Using PBE+D3(BJ) in VASP, we go through 12 crystals that contain aluminium one by one, looking for a density of 2.535 g/cm³ within 0.070 g/cm³. For every candidate, the mean atomic mass is known in advance. Here they are:

| candidate | mean atomic mass (u) |
|---|---|
| GaAlAs2 (P3m1) | 61.64 |
| Al4Se3S (R3m) | 47.11 |
| LiAlBr4 (Cmmm) | 58.92 |
| Al2AsPO8 (P222) | 23.99 |
| TaAlTe4 (P-6m2) | 119.72 |
| Al2SbAs (Pca2_1) | 62.66 |
| Al4In4Se5S3 (Pm) | 66.14 |
| NbAlP2Cl2 (P2/m) | 42.12 |
| Al2SeS (P-3m1) | 41.25 |
| Al4TeSeS2 (R3m) | 47.33 |
| GaAlP2 (R3m) | 39.66 |
| AlBN2 (R3) | 16.45 |

To pick the next candidate, it helps that in earlier results for crystals that contain aluminium, those with a higher mean atomic mass mostly had a higher density.

1. The first candidate is NbAlP2Cl2, and its density comes out as 3.682 g/cm³.
2. The value lies above the target, and Al2AsPO8, whose mean atomic mass of 23.99 u is lower, is tried next. The result is 2.722 g/cm³.
3. Following a straight line through the two latest results, we aim for a mean atomic mass of about 20.46 u. That points to AlBN2 (16.45 u), which gives 2.534 g/cm³.

This is the crystal we were looking for, so the search stops here.